For Ga3In2N5 (R3m), the aim was to find the biaxial strain in the (0001) plane at which the mean nearest-neighbour distance came to 2.007 Å, to within 0.001 Å. This was done by calculations with SevenNet-l3i5+D3(BJ), using SevenNet 0.13.0. No settings other than -1, 0, +1 and +2 % could be used for the runs.

A first run was made at 0 %. It gave 2.004 Å.

Because stretching a crystal usually moves its atoms apart, and the value up to this point was too low, +1 % was taken as the next setting. It yielded 2.009 Å.

0 % and +1 % were neighbouring settings, and the target of 2.007 Å lay between their results, yet neither came within the tolerance. The closer was +1 %, with 2.009 Å. A straight line between the two results reached the target at about +0.6 %.